Biaxial strain in the plane normal to [001] needed for the target pressure of Ti (hcp)

The task is to find the biaxial strain in the plane normal to [001] giving Ti (hcp) a pressure of -1.2 GPa, to within 0.2 GPa. Runs are done with PBEsol in the unnamed plane-wave code. Only the settings -3, -2.5, -2, -1.5, -1, -0.5, +0.5, +1, +1.5, +2, +2.5 and +3 % are available for runs.

Starting at -2 % gives 2.8 GPa. So far the result is too high, and stretching a crystal lowers the pressure in it. The search therefore moves to -1 %, giving 1.4 GPa.

By a straight line through the last two points, the target lies near +0.86 %. At +1 %, the closest available, the result is -1.3 GPa. The target, -1.2 GPa, is met within tolerance. Search complete.